The question is which pressure brings the volume per atom of SnPbO3 (cubic perovskite) to 13.77 Å³, within 0.04 Å³. Calculations with PBE in VASP 6.6.1 answer it. The available settings are 0, 3, 6 and 9 GPa. No others can be run.

The search starts at 0 GPa. The result is 14.05 Å³. So far the result is too high. Since pressure lowers the volume per atom, the next setting is 6 GPa. It gave 13.53 Å³.

A straight line through the last two results points to roughly 3.2 GPa. The next run uses 3 GPa, the nearest setting. It yields 13.78 Å³. The value falls inside the tolerance. The search took three runs in all.